**Screening films that contain antimony by ionisation energy**

The question is which of 10 films that contain antimony has an ionisation energy of 5.11 eV, within 0.05 eV. I calculated the ionisation energy one candidate at a time with PBE in VASP. I collected the band gap of the candidates from earlier calculations in this table:

| candidate | crystal structure | film | band gap (eV) |
|---|---|---|---|
| AlGaInBSb4(010) | Cm | 8.5 Å | 0.783 |
| Al3In2Sb5(11-20) | R3m | 4.5 Å | 1.278 |
| Al2Ga2InSb5(11-20) | R3m | 8.9 Å | 0.750 |
| TiCoSb(110) | half-Heusler | 12.5 Å | 0.259 |
| GaIn2SbAs2(010) | Imm2 | 19.6 Å | 0.221 |
| Sb4Te3Se3(010) | C2/m | 4.2 Å | 1.508 |
| GaInSbP(11-20) | R3m | 4.3 Å | 1.535 |
| In3SbAsN(11-20) | P3m1 | 8.3 Å | 0.309 |
| SrZn2Sb2(11-20) | P-3m1 | 9.1 Å | 0.723 |
| Na2La2Sb2O(100) | Imm2 | 4.7 Å | 1.058 |

I chose the next candidate using a trend from earlier results: for films that contain antimony, a larger band gap mostly means a higher ionisation energy.

I began with Al2Ga2InSb5(11-20). Its ionisation energy comes out at 4.69 eV.

The value is too low, so Al3In2Sb5(11-20) is tried next for its larger band gap of 1.278 eV. It gives 5.01 eV.

The straight line through the last two points hits the target around a band gap of 1.443 eV. Sb4Te3Se3(010) is closest among the rest, with 1.508 eV, and gives 5.13 eV.

This is the one, and the search ends here.